For KAlMo2O8 (P-3m1), the pressure yielding a volume per atom of 14.6 Å³ to within 0.1 Å³ is sought. PBEsol calculations with VASP are used for this purpose. No settings other than 0, 1.5, 3, 4.5 and 6 GPa were available for the calculations.

An initial run at 0 GPa yields 15.7 Å³.

The current value was too high. Given that pressure lowers the volume per atom, a run at 3 GPa was carried out, and 14.6 Å³ was found.

This result is within the tolerance, so the search was concluded.